We want to find the pressure at which AlFe3 (Fm-3m) has a mean nearest-neighbour distance of 2.431 Å, with a tolerance of 0.002 Å. To do this, we run PBEsol calculations in VASP at several settings. Runs were not possible at arbitrary settings. We could use 0, 2.5, 5 and 10 GPa and no others.

A first run at 0 GPa returns 2.452 Å.

The result so far is too high. Since pressure usually brings the atoms closer together, the next setting should lie on the side that corrects this, so we ran 2.5 GPa, which gave 2.441 Å.

A straight line through the last two runs reaches the target at about 4.8 GPa. The nearest available setting is 5 GPa, which gives 2.431 Å.

That is close enough to the target of 2.431 Å, and no further runs were needed. In total the search took three runs.